Among 13 films with (0001) faces, I looked for one with an ionisation energy of 4.630 eV within 0.200 eV, calculating the ionisation energy with PBEsol in VASP 6.6.1 for one candidate at a time.

The following table gives the previously calculated band gap for each candidate.

| candidate | crystal structure | film | band gap (eV) |
|---|---|---|---|
| Y2Al8O15(0001) | – | 11 Å, Y at the surface | 0.68 |
| LiNbO3(0001) | R-3 | 4.7 Å | 4.07 |
| Ba3GaN3(0001) | – | 8 Å, Ga at the surface | 0.59 |
| Lu2S3(0001) | R-3c | 6.0 Å | 1.64 |
| Sn3N4(0001) | P6_3/m | 6.9 Å | 0.21 |
| Te(0001) | P3_221 | 11.9 Å | 0.20 |
| Si2SO3(0001) | – | 7 Å, S at the surface | 2.86 |
| Al3GaO6(0001) | – | 9 Å, Ga at the surface | 3.94 |
| GaIn3O6(0001) | – | 10 Å, Ga at the surface | 1.73 |
| LuF3(0001) | P-3c1 | 3.4 Å | 6.06 |
| MgSnO3(0001) | R-3 | 18.8 Å | 2.84 |
| CO2(0001) | P3_221 | 7.7 Å | 5.30 |
| Ga3NO3(0001) | P6_3/m | 6.2 Å | 1.67 |

Within films with (0001) faces, earlier calculations show that the ionisation energy mostly rises together with the band gap, such that a larger band gap means a higher ionisation energy. The search followed this trend.

1. I began with Ba3GaN3(0001) and found an ionisation energy of 2.958 eV.
2. With the result too low, I selected GaIn3O6(0001), which has a larger band gap of 1.73 eV. It yielded 7.103 eV.
3. Drawing a straight line through the two most recent points, I expect the target at a band gap of roughly 1.05 eV. I therefore calculated Y2Al8O15(0001), whose band gap of 0.68 eV is the closest left, and obtained 1.756 eV.
4. A straight line through the last two results puts the target at a band gap of about 1.24 eV. Of the remaining candidates, Lu2S3(0001) comes closest, at 1.64 eV, and it gave 4.715 eV.

The crystal thus meets the criterion, and the search was complete after four runs.